## Mg2ZnO3 (P-3m1): setting the uniaxial stress by means of strain along [0001] under uniaxial stress

The strain along [0001] under uniaxial stress is varied until the uniaxial stress of Mg2ZnO3 (P-3m1) equals 4.49 GPa to within 0.50 GPa. Each run is a calculation with PET-OMat-S+D3(BJ) in UPET. Runs can be carried out at -1.6, -0.8, +0.8 and +1.6 % only.

The first run, at -0.8 %, gives -2.32 GPa. The present value is too low. As more stretching needs more tensile stress, the appropriate next setting is +0.8 %. The calculation at this setting gives 2.37 GPa. A linear estimate based on the last two results places the target near +1.52 %. The run is made at the closest available setting, +1.6 %, and yields 4.73 GPa. As this lies within the tolerance, the search terminates here.

The table below lists each of the runs described above in the sequence in which they were carried out.

| strain (%) | uniaxial stress (GPa) |
|---|---|
| -0.8 | -2.32 |
| 0.8 | 2.37 |
| 1.6 | 4.73 |